To find the biaxial strain in the (001) plane at which the minimum optical phonon frequency of Si2N2O (Cmc2_1) comes to 200.64 cm⁻¹ within 1.00 cm⁻¹, we ran PBEsol calculations in VASP. Runs were only possible at -4.5, -3, -1.5 and 0 %.

The first run, at 0 %, gave 175.41 cm⁻¹. After the first run at the end of the range gave too low a value, the only settings left were on one side of it. We ran −3 % next. The result was 200.88 cm⁻¹. This was within the tolerance, so the search ended after two runs. Between the runs, interpolation placed exactly 200.64 cm⁻¹ at about −2.97 %.